Finding a target maximum zone-centre phonon frequency without LO shift among crystals of four elements

The search covers 10 crystals of four elements. Target: a maximum zone-centre phonon frequency without LO shift of 672 cm⁻¹, within 20 cm⁻¹. Each run is one PBEsol calculation in the unnamed code for one candidate. The table lists the bulk modulus for each candidate. These values come from earlier calculations.

```
candidate  structure  bulk modulus (GPa)
Li2ZrWO6        P4/m               142.3
ZnAg2SnS4     Pmn2_1                64.6
Hf2TiNbN4      I-4m2               295.2
Li2NbSbO6        R-3               148.1
KNaGa2Te4       I422                22.9
Ba2FeBiO6      Fm-3m               136.3
LuGaIn2O6      P-6m2               163.8
GaInCdTe4        I-4                29.0
BaYSe2F       P4/mmm                60.2
CdPbAsP           Cc                52.5
```

Among crystals of four elements, earlier results link bulk modulus and maximum zone-centre phonon frequency without LO shift: those with a higher bulk modulus mostly have a higher maximum zone-centre phonon frequency without LO shift. This helps us pick.

First candidate: ZnAg2SnS4. Result: 344 cm⁻¹.

Since the result is too low, we choose a crystal with a higher bulk modulus. This is LuGaIn2O6, at 163.8 GPa. Its result is 679 cm⁻¹.

That matches the target. The search stops here.